Target: a minimum direct gap of 5.56 eV for MgO (rock salt), to within 0.01 eV. Variable: shear strain between [001] and [110]. Calculations: r2SCAN, the unnamed code. Calculations are available only at 0, +1.5, +3 and +4.5 %.

The first run, at 0 %, gives 5.68 eV. The value from the first run, taken at the outermost setting, was too high. This left one side of the range open, and +3 % was tried next, with the result 5.56 eV. This meets the target within the tolerance. No further runs were made.